For WMoTeSe3 (P3m1), the band gap is to reach 0.47 eV, within 0.01 eV. The pressure needed for this is found with PBE+D3(BJ) calculations in GPAW. The calculations cover only the settings 0, 1.5, 3 and 4.5 GPa.

Starting at 4.5 GPa, the value is 0.40 eV.

The opening run used the extreme setting at one end. Its result was too low. So the search moves inward to 3 GPa. This gives 0.47 eV.

The result is close enough to the target. The search took two runs.